The question was at which biaxial strain in the (0001) plane the density of WS2 (P6_3/mmc) would reach 8.438 g/cm³, within 0.020 g/cm³, and we answered it with LDA calculations in GPAW. Only the settings -3, -2, -1 and 0 % are admissible for the calculations.

We started at 0 % and got 8.029 g/cm³.

Since stretching a crystal usually lowers its density, and our value was too low, we went to −1 % next. It came out at 8.158 g/cm³.

We drew a straight line through the last two points, which hit the target near −3.2 %. We ran at −3 %, the closest setting we had, and got 8.426 g/cm³.

This result was close enough to the target of 8.438 g/cm³, and the search ended after three runs.